Search over share of W replaced by Ta for the longitudinal speed of sound of PtW3 (Pm-3n)

Goal: find the share of W replaced by Ta at which the longitudinal speed of sound of PtW3 (Pm-3n) reaches 4.82 km/s, within 0.05 km/s. Calculated with EAM in LAMMPS 22 Jul 2025. The available settings are 16.7, 66.7, 83.3 and 100 %. Nothing in between can be run.

First calculation at 83.3 % gives 4.05 km/s. Too low. One run does not show which way to go. Second run at 66.7 %: 4.27 km/s. From a straight line through the last two results: about 25 %. Nearest setting, 16.7 %, gives 4.81 km/s. This is within the tolerance of the target. The search ends.